Screening lanthanum vacancies by defect formation energy

Here I try to find, out of 14 lanthanum vacancies, one whose defect formation energy is 2.972 eV within 0.400 eV. Each candidate is calculated separately with PET-OMat-S in UPET.

Earlier calculations provide the outward shift of the neighbours for each candidate, as follows.

| candidate | crystal structure | defect | mean outward shift of neighbours (Å) |
|---|---|---|---|
| LaAu2 | Imma | La vacancy, cell of 23 atoms | −0.015 |
| LaCu2Ge2 | I4/mmm | La vacancy, cell of 24 atoms | −0.005 |
| LaGaO3 | R-3c | La vacancy, cell of 29 atoms | 0.219 |
| KLaTi2O6 | P4/mmm | La vacancy, cell of 39 atoms | 0.094 |
| LaPd5 | P6/mmm | La vacancy, cell of 35 atoms | −0.005 |
| La2TiBiO6 | R3 | La vacancy (site 2 of 2), cell of 29 atoms | 0.343 |
| La4Mg3Zn | Im-3m | La vacancy, cell of 31 atoms | −0.053 |
| La2Ti2O7 | Fd-3m | La vacancy, cell of 43 atoms | −0.056 |
| LaZn3Si2 | P6/mmm | La vacancy, cell of 35 atoms | −0.036 |
| Ca3La3Pb2 | R-3m | La vacancy, cell of 31 atoms | −0.139 |
| LaSb2 | Cmce | La vacancy, cell of 23 atoms | −0.016 |
| LaAl3Au | I4mm | La vacancy, cell of 24 atoms | −0.006 |
| LaMgNi4 | F-43m | La vacancy, cell of 23 atoms | −0.179 |
| La2I3Br3 | P-6 | La vacancy (next to 3 Br and 6 I), cell of 23 atoms | 0.153 |

My choice was guided by earlier results for lanthanum vacancies. In these, a larger outward shift of the neighbours mostly comes with a higher defect formation energy.

The first candidate is the La vacancy in LaCu2Ge2, with a defect formation energy of 4.149 eV.

Too high, so next comes the La vacancy in LaZn3Si2 with a smaller outward shift of the neighbours of −0.036 Å, giving 3.239 eV.

This is the crystal I was looking for.